Which of 8 crystals of space group R3m has a density of 4.86 g/cm³, within a tolerance of 0.05 g/cm³? To answer this, the density of individual candidates is calculated in turn with RPBE+D3 in GPAW. The table below gives the mean atomic mass of the candidates, known before the search begins.

```
candidate  mean atomic mass (u)
SiSnC2                     42.7
InSe                       96.9
SnPbBiP                   141.5
Bi2Te2S                   141.0
SnPbAsP                   108.0
SnPbSbP                   119.7
GaInP2                     61.6
Sb2Te2S                   106.2
```

The choice of candidates draws on earlier results for crystals of space group R3m, which indicate that a higher mean atomic mass mostly goes together with a higher density.

For SnPbBiP, the first crystal considered, the density comes out as 6.05 g/cm³. This value is too high, so a crystal with a lower mean atomic mass is considered next: InSe, whose mean atomic mass is 96.9 u. It gives 5.33 g/cm³. A straight line through the last two results places the target at a mean atomic mass of about 67.8 u. Of the remaining candidates, GaInP2 comes nearest, with 61.6 u, and it gives 4.35 g/cm³. The search ends here without success. On the basis of the results so far and the rule that directed the search, the wanted crystal would have a mean atomic mass between 61.6 u and 96.9 u. Among the candidates not yet tried, none lies in this interval. The closest value reached was InSe's, 5.33 g/cm³.